A target formation energy among crystals that contain calcium

The task is to find which of 12 crystals that contain calcium has a formation energy of -2.5248 eV/atom, within 0.1000 eV/atom. The formation energy is calculated for one candidate at a time with PBE in VASP.

The mean atomic mass of each candidate is already known and is listed below.

\begin{tabular}{lrr}
\hline
candidate & structure & mean atomic mass (u) \\
\hline
Ca2ZrFeO6 & Fm-3m & 32 \\
CaCoHg & Pmc2\_1 & 100 \\
CaTi4O8 & R-3m & 28 \\
Ca2Fe2Ge & C2 & 53 \\
CaMn2Se4 & spinel & 67 \\
CaHgSnSe3 & P-6 & 99 \\
Ca2Au3Sb3O8 & R32 & 73 \\
Ca5Co2Hg & I4/mcm & 65 \\
Sr3Ca5In2Bi2 & Fmm2 & 93 \\
SrCaTi2O6 & P4mm & 32 \\
SrCa2MgSi2 & Pmn2\_1 & 41 \\
Ca2TaSnO6 & P4/mmm & 48 \\
\hline
\end{tabular}

The choice of candidate follows a trend from earlier results for crystals that contain calcium: where the mean atomic mass is higher, the formation energy is mostly higher as well.

Calculation of Sr3Ca5In2Bi2 comes first and gives -0.5194 eV/atom.

To lower the result, the search moves to a lower mean atomic mass, choosing Ca2TaSnO6 (48 u). Its result is -2.4078 eV/atom.

Drawing a straight line through the last two results places the target near a mean atomic mass of 45 u. Next is SrCa2MgSi2 (41 u), which gives -0.3392 eV/atom.

The rule of thumb fails for SrCa2MgSi2, whose result is further from the target. Other factors besides mean atomic mass play a part, and the search continues. Since the value is above the target, a crystal with a lower mean atomic mass is chosen next. This is CaTi4O8, at 28 u, and it gives -2.9893 eV/atom.

The result is too low, so the next candidate has a higher mean atomic mass: Ca2ZrFeO6, with 32 u. It gives -2.5564 eV/atom.

This crystal is the one that was looked for, and the search ends after five runs.